Biaxial strain in the (001) plane as a control on the density of ZnCu2GeSe4 (I-42m)

For ZnCu2GeSe4 (I-42m), we search for the biaxial strain in the (001) plane that yields a density of 5.62 g/cm³ within 0.01 g/cm³, running PET-OMAD-S calculations in UPET. Only the settings -1.5, 0, +1.5 and +3 % enter the calculations, so the answer must come from among them.

We begin at 0 % and obtain 5.64 g/cm³.
The current result is too high, and stretching a crystal usually lowers its density. The next run therefore uses +3 % and yields 5.53 g/cm³.
The target lies between the results at 0 % and +3 %, so the next run is at +1.5 %, between them. It gives 5.58 g/cm³.
Neither 0 % nor +1.5 % brings the result within the tolerance, although the target of 5.62 g/cm³ lies between their values. The search therefore reports 0 % as the closest, with 5.64 g/cm³, and estimates from a straight line between the two that the target lies at about +0.5 %.

The next table sets out each of these runs in the order in which they were performed.

```
strain (%)	density (g/cm³)
0	5.64
3	5.53
1.5	5.58
```